### Crystals that contain magnesium: looking for a given band gap

We are looking for a crystal among 11 crystals that contain magnesium whose band gap is 6.550 eV, give or take 0.200 eV. Each candidate is calculated separately with HSE06@PBE in GPAW 26.7.0. The geometries come from an earlier relaxation with PBEsol.

The following table gives the known mean atomic mass for each candidate.

| candidate | mean atomic mass (u) |
|---|---|
| K2BaMgP2O8 (P-3m1) | 31 |
| Mg2HgSeS2 (Imm2) | 65 |
| MgSiO3 (R32) | 20 |
| MgZn8SnO10 (P-4) | 41 |
| Sr2MgWO6 (P4/mcc) | 48 |
| MgZn2O3 (Imm2) | 34 |
| Mg2PI (P3m1) | 52 |
| MgZrB2O6 (R-3) | 23 |
| Ba2MgTeO6 (Fm-3m) | 52 |
| Mg2Zn2Te3S (Pm) | 74 |
| MgAl2S4 (Pnma) | 30 |

We can use a trend from earlier results here. For crystals that contain magnesium, those with a higher mean atomic mass mostly have a smaller band gap.

For Mg2Zn2Te3S, the first crystal we try, the result is 1.371 eV. To bring the result up, we choose MgZn2O3, whose mean atomic mass of 34 u is lower. Its result is 3.257 eV. That is too low, so we move to a crystal with a lower mean atomic mass: MgSiO3, at 20 u. It gives 7.103 eV. A straight line through the last two results puts the target at a mean atomic mass of about 22 u. Among the remaining candidates, MgZrB2O6 comes nearest (23 u), and it gives 6.478 eV. That matches the target within the tolerance, and the search ends with this crystal.